This section looks for the biaxial strain in its plane that brings the maximum atomic spin moment of Ga2FeS4 (single layer) to 3.338 μB within 0.007 μB. Each run is a PBE+rVV10L calculation in VASP. All structures used here were first relaxed with PBEsol. Calculations are limited to this set: 0, +0.75, +1.5 and +2.25 %.

At 0 %, our first calculation gives 3.229 μB.

The first run used the setting at one end of the range, and its result was too low. That leaves only the settings on one side, so the next run uses +1.5 %, which gives 3.336 μB. We stop at +1.5 %, where the value of 3.336 μB meets the target. In total we made two runs.